Using PBEsol in VASP, we calculate the density of VMn4Cr2W (R-3m) at several settings of the biaxial strain in the (0001) plane, looking for the one that gives 9.98 g/cm³ within 0.01 g/cm³. Runs are available at 0, +0.75, +1.5 and +2.25 % and at no other settings.

The first run, at +1.5 %, gives 9.90 g/cm³. It helps to recall that stretching a crystal usually lowers its density. With the value too low, this points us toward +0.75 %, which gives 9.98 g/cm³. That result is close enough to 9.98 g/cm³, and we can stop.